### A crystal with a chosen effective electron mass among crystals that contain platinum

This search covers 13 crystals that contain platinum. The target effective electron mass is 0.854 mₑ, within 0.040 mₑ. Candidates are calculated one after the other with PBEsol in SIESTA 5.4.2. Earlier calculations give the band gap of each candidate. The table lists them.

<table>
<tr><th>candidate</th><th>band gap (eV)</th></tr>
<tr><td>HfPt2SnS8 (C2/m)</td><td>0.5</td></tr>
<tr><td>K2PtI6 (P4/mnc)</td><td>0.7</td></tr>
<tr><td>HfPtSi (half-Heusler)</td><td>1.3</td></tr>
<tr><td>ZrPt2SnS8 (C2/m)</td><td>0.4</td></tr>
<tr><td>Cs2PtCl6 (Fm-3m)</td><td>1.8</td></tr>
<tr><td>PtGeO3 (Cc)</td><td>0.4</td></tr>
<tr><td>Mg2Pt3O8 (P6_3mc)</td><td>1.0</td></tr>
<tr><td>PtN2 (Pa-3)</td><td>1.6</td></tr>
<tr><td>Pt4TeS7 (R3m)</td><td>0.8</td></tr>
<tr><td>PtAsN (P2_13)</td><td>0.8</td></tr>
<tr><td>Rb4TiPtF12 (P-3m1)</td><td>2.7</td></tr>
<tr><td>Ti5Pt5Si2Ge3 (R3m)</td><td>0.9</td></tr>
<tr><td>K2PtS2 (Immm)</td><td>1.1</td></tr>
</table>

Earlier data on crystals that contain platinum: band gap and effective electron mass mostly rise together. So a larger band gap points to a larger effective electron mass. This guides the selection.

1. The search starts with PtN2. Result: 0.685 mₑ.
2. Below the target. Next candidate: Cs2PtCl6, with a larger band gap of 1.8 eV. Result: 0.820 mₑ.

The result is within the tolerance. This crystal is the answer. The search took two runs.